Which of 11 crystals that contain zinc reaches a density of 5.44 g/cm³? A deviation of up to 0.09 g/cm³ is accepted. The candidates are calculated one after the other, using r2SCAN in VASP. The following table gives each candidate with its mean atomic mass, known beforehand.

| candidate | mean atomic mass (u) |
|---|---|
| Zn2BeS3 (Imm2) | 39.33 |
| Zn3Sb2 (Pn-3m) | 87.93 |
| Zn2AlCuTe4 (Aem2) | 91.46 |
| ZnIn2SnN4 (Pm) | 58.72 |
| Mg2ZnCd5O8 (Pm) | 50.25 |
| MgZnO2 (R3m) | 30.42 |
| Zn3Sn3As4 (P-42m) | 85.20 |
| Zn2Pb2As3P (C2) | 100.11 |
| ZnTe (wurtzite) | 96.49 |
| Mg2ZnCdS4 (C2/m) | 44.33 |
| Mg2ZnCdSe4 (P4/mmm) | 67.79 |

Among crystals that contain zinc, a higher mean atomic mass mostly goes with a higher density. Earlier results show this. The search uses it as a guide. The first calculation is for Zn3Sb2. The result is 5.90 g/cm³. Since the value is too high, Mg2ZnCdSe4 follows. Its mean atomic mass of 67.79 u is lower. The calculation gives 5.40 g/cm³. The tolerance is met. This crystal is the result of the search.